Locating the strain along a shortest lattice vector under uniaxial stress that yields a desired minimum direct gap for InSe (single layer)

For InSe (single layer), we vary the strain along a shortest lattice vector under uniaxial stress until the minimum direct gap matches 2.89 eV to within 0.02 eV, calculated with HSE06 in VASP. Before the calculations, each crystal structure was relaxed with PBEsol. No setting other than 0, +1, +2 and +4 % can be sampled.

A first calculation at +2 % returns 2.74 eV.

Too low, but a single point leaves the direction open, so a second run follows at +4 %. It yields 2.58 eV.

The last two results, joined by a straight line, meet the target at roughly +0.1 %. At 0 %, the nearest setting, the calculation yields 2.89 eV.

The result is close enough to the target of 2.89 eV, so no further runs are needed.